Among 11 crystals that contain oxygen we look for a crystal whose volume per atom is 12.734 Å³ to within 0.200 Å³. Each candidate is calculated separately with PBE, using VASP 6.6.1.

Known mean atomic masses of the candidates:

| candidate | structure | mean atomic mass (u) |
|---|---|---|
| TiRu2GeO8 | Immm | 37.55 |
| ZnSnO3 | Pnma | 46.42 |
| MnO | I-4m2 | 35.47 |
| AlFe2O4 | spinel | 28.95 |
| RhRuO4 | P2_1/c | 44.66 |
| BaCaHg2O4 | P4/mmm | 80.32 |
| TaAlSn2O6 | P4/mmm | 54.13 |
| TiNbO4 | P-4m2 | 34.13 |
| FeRuBi2O6 | R3 | 67.09 |
| LiInO2 | P4/mmm | 38.44 |
| Si2GeSnO8 | C2 | 31.29 |

For crystals that contain oxygen, earlier results indicate that a higher mean atomic mass mostly goes with a larger volume per atom. The search uses this relation.

The calculation for RhRuO4, the first candidate, gives a volume per atom of 10.648 Å³. Since the value falls short of the target, we turn to a crystal with a higher mean atomic mass, TaAlSn2O6 (54.13 u). Its result is 12.340 Å³. This is too low, so a crystal with a higher mean atomic mass is taken next: FeRuBi2O6, with 67.09 u. It gives 12.831 Å³. Since this value is within the tolerance of the target, the crystal is the one sought, found after three runs.